Which of 14 crystals that contain phosphorus has a longitudinal speed of sound of 6.789 km/s, within 0.100 km/s, is examined here with PET-OMat-S+D3(BJ) in UPET, the longitudinal speed of sound being calculated for one candidate at a time. For all candidates the mean atomic mass is available beforehand, as given below.

```
candidate     structure  mean atomic mass (u)
Cd2GeSnP4            P1                    68
In2SbP           Pmn2_1                    96
Al2In3SbP4           Cm                    64
AlGaIn4As3P3         Cm                    73
Al3As2P            P3m1                    44
Al3SbAsP             Cm                    51
Ga5As4P              Cm                    68
Ga2InP3          P6_3mc                    58
GaAlP2              R3m                    40
Ba2PI              R-3m                   108
InBSbP             P3m1                    70
CsCdP            P4/nmm                    92
InPS4               I-4                    46
AlGa2SbP2            Cm                    58
```

For crystals that contain phosphorus, it is known from earlier results that the longitudinal speed of sound is mostly lower where the mean atomic mass is higher. This relation served as a guide in the search.

For Ba2PI, the first crystal calculated, the longitudinal speed of sound comes out as 3.199 km/s. The result lies below the target. Accordingly, Al3As2P, whose mean atomic mass of 44 u is lower, is calculated next and gives 6.330 km/s. The value is too low, and GaAlP2, having a lower mean atomic mass of 40 u, is therefore examined. It gives 6.794 km/s. This crystal meets the target within the tolerance and is thus the one being looked for.